I went looking among 9 crystals that contain hafnium for one with an effective electron mass of 1.3 mₑ (tolerance 0.1 mₑ), running VASP with mBJ on one candidate after another. The crystal structures I started from were relaxed with PBEsol.

For each candidate, the band gap is known from calculations done before:

| candidate | band gap (eV) |
|---|---|
| HfTiSn2O8 (I-42m) | 3.71 |
| HfSn2Pb3O9 (P4/mmm) | 3.55 |
| HfTi3O8 (C222) | 3.29 |
| ZrHfPb2O6 (I4/m) | 3.19 |
| Hf2CO6 (C222) | 6.65 |
| HfSn3O8 (C222) | 4.35 |
| Li8HfO6 (R-3) | 7.20 |
| HfTiGe2O6 (I4mm) | 2.33 |
| Zr3Hf2O10 (I4/mmm) | 4.69 |

For crystals that contain hafnium, previous results suggest that a larger band gap tends to mean a larger effective electron mass, and I picked candidates accordingly.

I began with HfSn2Pb3O9 and found an effective electron mass of 0.4 mₑ. As the last result was too low, the search moved to a larger band gap and took Hf2CO6 (6.65 eV), giving 1.6 mₑ. That was too high. I tried Zr3Hf2O10 next, with a band gap of 4.69 eV, which is smaller, and found 1.1 mₑ. The search has come up empty. From what I have computed so far, and from the rule that steered the search, the band gap of the crystal we are after ought to lie between 4.69 eV and 6.65 eV. None of the untried candidates has a value there. For Zr3Hf2O10 I found 1.1 mₑ, which is the closest result.